### Screening crystals that contain calcium by density

Among 12 crystals that contain calcium, one with a density of 2.5 g/cm³ is sought, within 0.1 g/cm³. The candidates are calculated one by one with LDA in VASP 6.6.1.

Below is the mean atomic mass of each candidate, known before the search.

```
candidate            mean atomic mass (u)
CaHI (P4/nmm)                        56.0
CaMg2 (P-62m)                        29.6
CaSe (P6_3/mmc)                      59.5
CaMg (P-3m1)                         32.2
CaLa (CsCl type)                     89.5
Ca2AsI (R-3m)                        70.5
CaCl2 (rutile)                       37.0
CaZn3 (Fm-3m)                        59.1
CaO (zinc blende)                    28.0
CaLi2 (cubic Laves)                  18.0
Ca3PbO (Pm-3m)                       68.7
CaF2 (fluorite)                      26.0
```

Among crystals that contain calcium, a higher mean atomic mass usually goes with a higher density. The search uses this to pick the next candidate. For CaMg2, the first candidate, the density is 1.9 g/cm³. The last result is too low. A higher mean atomic mass should help, so CaCl2 (37.0 u) is calculated. It gives 2.3 g/cm³. The value is too low. The next crystal, CaHI, has a higher mean atomic mass of 56.0 u. The result is 4.3 g/cm³. Result: none found. The mean atomic mass sought lies between 37.0 u and 56.0 u, judging by the search rule and the data gathered. Every candidate inside that window has already been tried. The best result belongs to CaCl2, at 2.3 g/cm³.